Which of 11 crystals of space group P2_1/m has a band gap of 3.916 eV, within 0.200 eV? The band gap is calculated with HSE06@PBE in GPAW 26.7.0, one candidate at a time. Structures used here come from an earlier relaxation with PBE. The table lists the known mean atomic mass of every candidate.

| candidate | mean atomic mass (u) |
|---|---|
| SnPb2S3 | 104.88 |
| MgSnO2 | 43.75 |
| ZrGeO4 | 37.98 |
| LaLuS3 | 82.01 |
| LaLuSe3 | 110.16 |
| BSbO3 | 36.11 |
| In5S5Cl | 69.99 |
| LaLuO3 | 72.38 |
| PbSeO3 | 66.83 |
| NaGeI3 | 95.26 |
| ZrHfO4 | 55.62 |

Among crystals of space group P2_1/m, a higher mean atomic mass has mostly gone with a smaller band gap in earlier results. The search uses this to pick the next candidate. First, LaLuSe3 is calculated: 2.278 eV. The result falls short of the target. LaLuS3, whose mean atomic mass is lower at 82.01 u, follows and gives 2.848 eV. Since the value is below the target, PbSeO3 is chosen for its lower mean atomic mass of 66.83 u. Its result is 3.893 eV. The crystal matches the target of 3.916 eV. The search ends after three runs.